For 11 single layers, the question is which one reaches a band gap of 0.91 eV within 0.06 eV. One candidate after another is calculated with PBE+D4, using CP2K. Values of the mean nearest-neighbour distance, taken from earlier calculations, are shown for every candidate in the table.

```
candidate      mean nearest-neighbour distance (Å)
Ga2Bi2Te2SeS3                                2.645
Bi2Te3                                       3.105
BN                                           1.449
Bi2TeSe2                                     2.941
Bi2Sb2Te3Se3                                 2.924
Ga2TeSe                                      2.510
InSe                                         2.666
BiSbTe3                                      3.056
Ga4TeSe2S                                    2.453
As2Te2Se                                     2.652
B2PN                                         1.561
```

Previous results show a trend within single layers: a larger mean nearest-neighbour distance mostly goes with a smaller band gap. The search uses this to choose.

The first candidate is B2PN, with a calculated band gap of 1.89 eV.

Too high a result leads to Ga2TeSe, a candidate with a larger mean nearest-neighbour distance (2.510 Å). The calculation gives 1.24 eV.

The last two results, on a straight line, point to a mean nearest-neighbour distance near 2.992 Å. Among the candidates not yet calculated, Bi2TeSe2 (2.941 Å) lies nearest and gives 0.88 eV.

This crystal is therefore the one sought, and the search ends.